Question: at which strain along [0001] under uniaxial stress does the density of Ag (hcp) reach 9.966 g/cm³, within 0.004 g/cm³? Calculations with PBE in VASP 6.6.1 are used to answer it. Only the following settings can be checked: -1, -0.5, 0, +0.5 and +1 %.

The first run, at 0 %, gives 10.009 g/cm³.

So far the value is too high, and stretching a crystal usually lowers its density. On that basis +0.5 % is next. Outcome: 9.988 g/cm³.

From the last two points, a linear estimate places the target at about +1.02 %. The run at +1 %, the closest setting, returns 9.967 g/cm³.

This lies within tolerance of the target of 9.966 g/cm³, and the search ends after three runs.